Search among 11 crystals of space group P-43m that contain selenium for a formation energy of -1.04 eV/atom, within 0.03 eV/atom. Each formation energy is calculated separately, with PET-OMAD-S in UPET 0.3.1. The table gives the mean atomic mass, known for all candidates.

```
candidate	mean atomic mass (u)
Zn4Te3Se	90.41
Zn4SeS3	54.58
HgPb3Se4	142.26
KNa7Se4	42.99
Hg4Te3Se	158.02
NbAu3Se4	124.96
Zn3CdSe4	78.05
Rb4TiSe4	78.40
Mg4TeSe3	57.72
MgBe3Se4	45.90
Na7LiSe4	40.31
```

Among crystals of space group P-43m that contain selenium, earlier results link the two properties. When the mean atomic mass is higher, the formation energy is mostly higher. The choice follows this.

1. First candidate: HgPb3Se4, giving -0.25 eV/atom.
2. Since the result is too high, the next candidate has a lower mean atomic mass. This is Zn4SeS3, with 54.58 u. Its result: -0.78 eV/atom.
3. Too high. Next comes a crystal with a lower mean atomic mass, Na7LiSe4 (40.31 u). Result: -1.05 eV/atom.

That is close enough to -1.04 eV/atom. This crystal is the answer.